Target: band gap of 1.51 eV for AlGaCu2O4 (P2/m), within 0.01 eV. Setting to vary: pressure. Calculations with PBE in VASP. The available settings are 0, 2.5, 5, 7.5 and 10 GPa. Nothing in between can be run.

At 0 GPa the value is 1.28 eV. The value from the first run was too low. That run was already at an end of the available settings. So the search moves to the one side left. Next is 5 GPa, with 1.40 eV. By a straight line through the last two points, the target lies at about 9.6 GPa. The run at 10 GPa, the closest setting available, gives 1.51 eV. This is within the tolerance of the target. The search ends.